Among 10 crystals that contain germanium, a crystal is sought whose band gap equals 2.460 eV to within 0.060 eV. Candidates are calculated one after the other with HSE06 in VASP.

For each candidate, the mean nearest-neighbour distance has been obtained in earlier calculations. These values are as follows.

| candidate | structure | mean nearest-neighbour distance (Å) |
|---|---|---|
| Mg2GeO4 | I-42d | 1.82 |
| BeCdGe2As4 | I-4 | 2.37 |
| Cd4SiGeO8 | P2/m | 1.97 |
| SiGe2Sn | Pmm2 | 2.49 |
| CaGe2PbO6 | Fm-3m | 2.05 |
| TiPdGe | half-Heusler | 2.56 |
| CdCu2GeSe4 | I-4 | 2.44 |
| SrGe2PbO6 | R-3m | 2.06 |
| Mg2Ge2SbAs2P | C2 | 2.45 |
| MgGe2SeS2 | I4/mmm | 2.68 |

Within crystals that contain germanium, earlier results show a smaller band gap mostly accompanying a larger mean nearest-neighbour distance, which guides the selection.

The first candidate is SiGe2Sn, whose band gap comes out as 0.173 eV.

The result lies below the target. Moving to a smaller mean nearest-neighbour distance, the next candidate is Cd4SiGeO8, at 1.97 Å, and it gives 2.432 eV.

The result matches the target of 2.460 eV, so this is the crystal that was looked for.